The question here is which of 8 phosphorus-doped crystals has a change in volume per atom of 3.2 %, within 0.2 %. I calculated the change in volume per atom for one candidate at a time with PBE in VASP 6.6.1.

Earlier calculations provide the following values of the distance to the site's neighbours for the candidates.

| candidate | crystal structure | defect | mean distance to neighbours (Å) |
|---|---|---|---|
| Co3Sn2S2 | R-3m | P-doped, cell of 28 atoms | 2.174 |
| Ga5InN6 | R3 | P-doped, cell of 24 atoms | 2.306 |
| Al2O3 | R-3 | P-doped, cell of 40 atoms | 2.316 |
| SiGe2Sn | P3m1 | P-doped, cell of 32 atoms | 2.428 |
| Mg4Te2SeS | Pm | P-doped, cell of 32 atoms | 2.505 |
| Mg2GeO4 | P-3m1 | P-doped, cell of 28 atoms | 2.212 |
| PtTeSe | P3m1 | P-doped, cell of 27 atoms | 2.469 |
| Al4SbAs3 | R3m | P-doped, cell of 32 atoms | 2.441 |

For phosphorus-doped crystals, earlier results indicate that the change in volume per atom is mostly smaller where the distance to the site's neighbours is larger. I chose the candidates accordingly.

1. A first calculation for P-doped Mg2GeO4 gave 5.8 %.
2. The value was too high. P-doped Al2O3 has a larger distance to the site's neighbours (2.316 Å) and gave 4.4 %.
3. From the last two results, a linear estimate pointed to a distance to the site's neighbours of about 2.405 Å. Among the remaining candidates, P-doped SiGe2Sn was closest, with 2.428 Å, and its result was -0.7 %.

I found no crystal that meets the target of 3.2 %. Judging by the values obtained and by the rule used to choose candidates, the sought crystal would have a distance to the site's neighbours from 2.316 Å to 2.428 Å. None of the candidates not yet computed lies in this interval. Of those computed, P-doped Al2O3 came closest, with 4.4 %.